Finding a target elastic constant C33 among crystals that contain iodine

We looked for a crystal among 10 crystals that contain iodine whose elastic constant C33 is 140.8 GPa, within 3.0 GPa, calculating one candidate at a time using PBEsol in GPAW 26.7.0.

Previous calculations already provide the mean nearest-neighbour distance for all candidates. They are collected in the table.

```
candidate	structure	mean nearest-neighbour distance (Å)
CsSr2AsI2	P-6m2	3.3476
InTlI2	P4/mmm	3.5579
Co2IN	P-4m2	2.0221
LiAuI2	R3m	2.7525
ScGeSe2I	I-4m2	2.6656
SrLi4Se2I2	P4/mmm	2.6869
TaI4	P4/mcc	2.9132
ScSnSe2I	I-4m2	2.7349
Cs2Mg2I3Br3	P-6m2	2.9961
Cs2RbI3	I4/mmm	3.7204
```

Earlier data on crystals that contain iodine point the way here. Those with a larger mean nearest-neighbour distance mostly show a lower elastic constant C33.

1. The search begins with SrLi4Se2I2, which gives 33.7 GPa.
2. That is too low, so a crystal with a smaller mean nearest-neighbour distance comes next: Co2IN, with a mean nearest-neighbour distance of 2.0221 Å. It gives 142.6 GPa.

This crystal meets the target of 140.8 GPa and is the one we wanted. The search took two runs.